Goal: find the share of O replaced by N at which the gap between filled and empty levels of LiVMnO4 (Cmcm) reaches 0.02 eV, within 0.07 eV. Calculations with r2SCAN in the unnamed code. The grid of settings is fixed at 0, 4.17, 6.25 and 12.5 %, so every run has to use one of these.

The starting run, at 4.17 %, yields 0.40 eV.

Result too high, direction unknown. At 12.5 %: 0.00 eV.

This result is close enough to 0.02 eV, and the search ends.